The search is for one of 13 crystals that contain arsenic with a band gap of 0.689 eV, give or take 0.070 eV. Each candidate is calculated in turn with HSE06@PBE in GPAW. Before these calculations, the structures had been relaxed with PBEsol. The mean atomic mass of every candidate is already known:

```
candidate      structure  mean atomic mass (u)
B8Sb4As3P          I-4m2                    52
GaAlAs2             P2/m                    62
NaCaAs            P4/nmm                    46
Ca6As3BrCl2         P31m                    51
As2O5               Fdd2                    33
Ga4AsP3            P-43m                    56
Ga4InAs2P3            Cm                    64
Al3InAs2P2    I2_12_12_1                    51
Rb2Ca2SbAs          P4mm                    75
In6AsP5             C222                    77
MgCdSn2As4           I-4                    84
Cd2As3P               C2                    80
Al3In2Sb2As3          Cm                    78
```

Earlier results for crystals that contain arsenic offer a useful guide: those with a higher mean atomic mass mostly have a smaller band gap.

First up is Ga4AsP3, and its band gap is 1.903 eV. The result is above the target, so we turn to a crystal with a higher mean atomic mass, namely In6AsP5 (77 u), which gives 1.156 eV. That is too high, so the next pick has a higher mean atomic mass: MgCdSn2As4, at 84 u. It gives 0.688 eV. That settles it: this crystal is the one we were after.